We search 14 crystals of space group Pmm2 for a bulk modulus of 389.85 GPa, with a tolerance of 5.00 GPa. Candidates are calculated one by one using MACE-MPA-0+D3(BJ) in MACE 0.3.16. The table below lists the volume per atom of each candidate from earlier calculations.

| candidate | volume per atom (Å³) |
|---|---|
| BaSn2PbO6 | 14.2 |
| Al3In3Sb5As | 30.5 |
| WMo3S8 | 17.9 |
| Al2In2Sb3P | 29.0 |
| SrSn2PbO6 | 13.8 |
| MgSn3O4 | 17.7 |
| GaB3PN3 | 12.0 |
| BaHf2PbO6 | 14.5 |
| BeCd2HgS4 | 21.9 |
| BeCd2HgSe4 | 25.3 |
| Cd8Te6SeS | 32.8 |
| TaNb3N4 | 10.8 |
| LiInSn2O6 | 13.9 |
| ZnCdHg2Te4 | 33.4 |

Earlier results for crystals of space group Pmm2 show that those with a larger volume per atom mostly have a lower bulk modulus. This guides the choice of the next candidate.

Starting with LiInSn2O6, we get 93.82 GPa. This is too low, so the next candidate has a smaller volume per atom: TaNb3N4, with 10.8 Å³. It gives 390.26 GPa. This is the crystal the search was looking for.